### Searching crystals that contain germanium for a chosen minimum optical phonon frequency

The task is to pick from 9 crystals that contain germanium the one whose minimum optical phonon frequency is 47.3 cm⁻¹, to within 4.0 cm⁻¹. Each candidate in turn is calculated with PET-MAD-S 1.6, using UPET. The table below shows the volume per atom of each candidate, as found in earlier calculations.

```
candidate          volume per atom (Å³)
Sc2GeTe (R-3m)                     23.3
Si5Ge8Sn3 (Pmm2)                   24.0
Si5Ge3 (P3m1)                      21.1
Si3Ge (P-4m2)                      20.8
IrWGe2 (Heusler)                   14.5
LiPd2Ge (Heusler)                  13.7
Si4GeSn (P3m1)                     22.8
VMoSi3Ge (Amm2)                    13.3
LaGaPt2Ge (Pmm2)                   19.5
```

A guide for crystals that contain germanium: when the volume per atom is larger, the minimum optical phonon frequency is mostly lower. Earlier results show this. First comes VMoSi3Ge, with a result of 180.0 cm⁻¹. This lies above the target. We move to a larger volume per atom and pick Si5Ge8Sn3 (24.0 Å³). It gives 46.2 cm⁻¹. This is the crystal we looked for.